Locating the biaxial strain in the (001) plane that yields a desired Fermi velocity for LaPd3 (Cu3Au type)

This section locates the biaxial strain in the (001) plane at which the calculated Fermi velocity of LaPd3 (Cu3Au type) equals 7.10 ×10⁵ m/s, within 0.01 ×10⁵ m/s. All runs use PBEsol in Elk. Only the settings -3.6, -2.4, -1.2 and 0 % are admissible for the calculations.

At 0 %, the initial calculation yields 7.25 ×10⁵ m/s. The opening run at the edge of the range produced a value that is too high. With one side excluded, the search continues at -1.2 %, which yields 7.23 ×10⁵ m/s. The change was in the right direction but too small. Moving further, to -3.6 %, yields 6.96 ×10⁵ m/s. From a straight line through the last two runs, the target lies near -2.4 %. Running at the nearest setting, -2.4 %, yields 7.10 ×10⁵ m/s. This lies within the tolerance, and the search ends after four runs.